The aim is to find the biaxial strain in the (010) plane at which HfTiSi2Ge2 (F222) has a mean nearest-neighbour distance of 2.609 Å, to within 0.004 Å. I use PBE in GPAW. Runs are available at -1.6, -0.8, 0, +0.8 and +1.6 % and at no other settings.

At 0 %, the result is 2.650 Å. Result so far: too high. It is known that stretching a crystal usually moves its atoms apart, which points to -0.8 %. That run gives 2.630 Å. Drawing a straight line through the last two results puts the target near -1.64 %. At -1.6 %, the nearest setting, I obtain 2.611 Å. This result lies within the tolerance of the target, and I stop after three runs.